**Locating a target effective hole mass within crystals that contain phosphorus**

The effective hole mass of 12 crystals that contain phosphorus is computed candidate by candidate at the LDA level in GPAW until a value of 0.254 mₑ within 0.040 mₑ is obtained. Prior to these calculations, all structures were relaxed with PBE+D3(BJ). Earlier calculations provide the band gap of every candidate, and these values are collected below.

\begin{tabular}{lrr}
\hline
candidate & structure & band gap (eV) \\
\hline
GaB3P2N2 & Pmm2 & 0.458 \\
AlB3P2N2 & Pmm2 & 0.478 \\
LuNbP2I2 & Pm & 0.977 \\
SiGe5AsP5 & Cm & 0.308 \\
LiPH2O2 & C2/m & 4.832 \\
YPbPI2 & P-6m2 & 0.646 \\
As4P3Br3 & Cm & 0.315 \\
AgSbP2Se6 & C2 & 0.776 \\
SnPbP2 & R3m & 0.348 \\
AgPH2O2 & C2/m & 1.897 \\
B2PN & P-6m2 & 0.334 \\
Zn2PI & R3m & 0.671 \\
\hline
\end{tabular}

For crystals that contain phosphorus, it is known from earlier results that the effective hole mass is mostly larger where the band gap is larger. This relation is applied when candidates are chosen.

For AlB3P2N2, chosen as the starting candidate, the effective hole mass is found to be 0.338 mₑ.

As the result is too high, SnPbP2 is calculated next, its band gap of 0.348 eV being smaller. It yields 0.383 mₑ.

Against the rule of thumb, SnPbP2 gives a value further from the target. The band gap is therefore not the only relevant factor, and further candidates are examined. A smaller band gap is sought next because the value is too high, and SiGe5AsP5, with a band gap of 0.308 eV, gives 0.270 mₑ.

The target of 0.254 mₑ is thus met by this crystal, and no further candidates were examined.